Here we have 13 crystals that contain iodine, and we want the one whose effective hole mass is 1.02 mₑ, within 0.05 mₑ. We'll compute effective hole mass candidate by candidate with PBE in GPAW.

Let's start from what we have: the minimum direct gap of every candidate, known from earlier calculations.

| candidate | structure | minimum direct gap (eV) |
|---|---|---|
| Ca4TeCI2 | C2/m | 1.020 |
| K2Zn3P2I2 | Ima2 | 2.416 |
| Mn2BiI | P-6m2 | 0.476 |
| CuAuHgI4 | P222 | 0.469 |
| RbKSn2I6 | P4/mmm | 0.425 |
| Cs3BiSbI9 | P3m1 | 1.810 |
| K2Au2I3Br3 | Fmm2 | 0.546 |
| Na3SI | Pm-3m | 2.500 |
| Cs2SnPbI6 | P4/mmm | 0.841 |
| CuI | zinc blende | 1.079 |
| K2Au2I3Cl3 | Fmm2 | 0.529 |
| CsInI2 | P-3m1 | 2.553 |
| Cs2Pb2I3Cl3 | Pmm2 | 1.861 |

In crystals that contain iodine, the trend from earlier results is that the effective hole mass is mostly larger where the minimum direct gap is larger. We'll let that guide the choice. Our first calculation is for K2Zn3P2I2, and it gives 0.93 mₑ. This is too low. A crystal with a larger minimum direct gap is next. This is CsInI2, with a minimum direct gap of 2.553 eV. It gives 1.28 mₑ. Fitting a straight line through the last two results, we'd want a minimum direct gap of roughly 2.451 eV. Na3SI comes closest among the rest at 2.500 eV. It gives 0.99 mₑ. So this is the crystal we were looking for.